# Locating a target band gap among crystals with the cubic perovskite structure that contain chlorine

Using r2SCAN in the unnamed code, candidates from 8 crystals with the cubic perovskite structure that contain chlorine are calculated one after another to find a band gap of 2.5 eV, within 0.1 eV. Listed below is the volume per atom of every candidate, as obtained in earlier calculations.

| candidate | volume per atom (Å³) |
|---|---|
| ZnTlCl3 | 23.6 |
| NaZnCl3 | 22.9 |
| NaCdCl3 | 27.6 |
| KSrCl3 | 35.8 |
| HfPdCl3 | 22.4 |
| KZnCl3 | 23.5 |
| NaSnCl3 | 33.8 |
| AgWCl3 | 21.9 |

In earlier results for crystals with the cubic perovskite structure that contain chlorine, the band gap is mostly larger where the volume per atom is larger. This is used to choose the next candidate. Starting with KZnCl3, the calculation gives 2.3 eV. Too low. Next comes ZnTlCl3, whose volume per atom is larger, at 23.6 Å³, and its result is 2.3 eV. Since the result is below the target, the next candidate has a larger volume per atom. The choice is NaCdCl3 (27.6 Å³), which gives 2.6 eV. Here the search stops, since this crystal meets the target within the tolerance.